## ZrTiO4 (I-4m2): locating a target minimum direct gap as a function of biaxial strain in the (001) plane

For ZrTiO4 (I-4m2), the biaxial strain in the (001) plane yielding a minimum direct gap of 3.005 eV to within 0.010 eV is sought. r2SCAN calculations with VASP are used for this purpose. The crystal structures were not relaxed in these calculations but taken from a prior relaxation with PBEsol. The search was confined to the discrete settings -3, -2, -1 and 0 %.

The first run, at -3 %, gives 3.198 eV. The value from the first run at an extreme setting was found to be too high, which left settings on one side only. -2 % was taken next and gave 3.093 eV. The target is estimated at roughly -1.2 % by a straight line through the last two points. The calculation is performed at the nearest available setting, -1 %, giving 3.002 eV. This result is within the tolerance, so the search was concluded.

A complete list of the runs, in order of execution, is provided in the following table.

```
strain (%),minimum direct gap (eV)
-3,3.198
-2,3.093
-1,3.002
```